# Finding the biaxial strain in the (10-10) plane that gives SiC (P6_3mc) a chosen density

We want the biaxial strain in the (10-10) plane at which SiC (P6_3mc) has a density of 3.18 g/cm³, within 0.01 g/cm³. To find it, runs are made with PBEsol in Quantum ESPRESSO. Runs are possible at -0.8, 0, +0.8 and +1.6 % and at no other settings.

The first run, at 0 %, gives 3.22 g/cm³. The value so far is too high. Since stretching a crystal usually lowers its density, the next setting to try is +0.8 %, which gives 3.18 g/cm³. The result falls within the tolerance, so no further runs are needed. In all, two runs were made.